Finding the pressure at which Ti2Fe4SnC (P4/mmm) attains a chosen volume per atom

Using LDA in VASP, I searched for the pressure at which the calculated volume per atom of Ti2Fe4SnC (P4/mmm) equals 11.033 Å³ to within 0.020 Å³. Calculations can be carried out only at the following settings: 0, 2.5, 5 and 10 GPa.

The initial calculation at 0 GPa resulted in 11.151 Å³. It is known that pressure lowers the volume per atom. As my value so far was too high, I moved to 5 GPa, where the calculation gave 10.938 Å³. From a linear estimate through the last two points, the target should lie at roughly 2.8 GPa. I chose 2.5 GPa as the nearest available setting, which gave 11.042 Å³. The result agrees with the target within the tolerance, and the search was complete after three runs.